Which of 10 crystals that contain titanium has a maximum zone-centre phonon frequency without LO shift of 557 cm⁻¹ within 20 cm⁻¹? Maximum zone-centre phonon frequency without LO shift is calculated one candidate at a time with MACE-MPA-0 in MACE.

The volume per atom of the candidates, from earlier calculations:

| candidate | structure | volume per atom (Å³) |
|---|---|---|
| Ca2TiSnO6 | Fm-3m | 12.583 |
| TiVC2 | R-3m | 9.483 |
| ZrTiSi2Ge2 | C2 | 16.133 |
| Ti2Si3Sn2C3 | R3m | 15.628 |
| Ti2Cu | I4/mmm | 15.345 |
| TiPtP2Cl2 | P2/m | 20.216 |
| TiRuSb2O6 | C2/m | 13.059 |
| ZrHfTiO6 | P3m1 | 10.582 |
| HfTiSnN3 | P3m1 | 13.422 |
| Ti2NiMo | P4/mmm | 14.836 |

Previous results for crystals that contain titanium mostly pair a larger volume per atom with a lower maximum zone-centre phonon frequency without LO shift, and candidates are chosen accordingly. For TiRuSb2O6, the first candidate, maximum zone-centre phonon frequency without LO shift is 606 cm⁻¹. The value is above the target, so the next candidate has a larger volume per atom. This is HfTiSnN3 (13.422 Å³), which gives 553 cm⁻¹. Close enough to 557 cm⁻¹, so this is the crystal sought.